For AlCdBiTe (R3m), we search for the share of Al replaced by Ga that brings the longitudinal speed of sound to 2.991 km/s, allowing a deviation of 0.006 km/s. All runs use SevenNet-l3i5 in SevenNet 0.13.0. Only the following settings are available for runs: 0, 33.3, 66.7 and 100 %.

We begin at 66.7 % and obtain 2.908 km/s. Too low, but a single point says nothing about the slope. We therefore run at 100 %, which gives 2.876 km/s.

That step led away from the target, so we go to the other side, to 33.3 %, and find 2.938 km/s. Still short of the target, we go on in the same direction to 0 %, which yields 2.990 km/s. We have reached the target of 2.991 km/s within the tolerance, which ends the search.